Here I looked for the share of S replaced by Te that gives HfSnS4 (P2/m) a lattice parameter b of 3.7513 Å, allowing a deviation of 0.0200 Å. All runs used r2SCAN+D3(BJ) in GPAW. Since the calculations can only be done at 0, 25, 50, 75 and 100 %, the question really comes down to which of these settings gets closest.

The first run, at 75 %, gives 3.8533 Å. This is above the target. With only one point it is not clear in which direction to move, so I tried 50 % next, which gives 3.7415 Å. This result is within the tolerance, which ends the search.